Si3GeC2 (Cm): finding the biaxial strain in the (001) plane that gives the wanted mean nearest-neighbour distance

We calculate the mean nearest-neighbour distance of Si3GeC2 (Cm) with r2SCAN in VASP at several values of the biaxial strain in the (001) plane, and stop when it reaches 1.973 Å within 0.001 Å. At present the workflow accepts just the settings -0.75, 0, +0.75 and +1.5 %.

The first result is 1.976 Å, at 0 %. The current value is too high, and stretching a crystal usually moves its atoms apart. The next run therefore uses −0.75 % and returns 1.973 Å. The result matches 1.973 Å within the tolerance, and the search stops after two runs.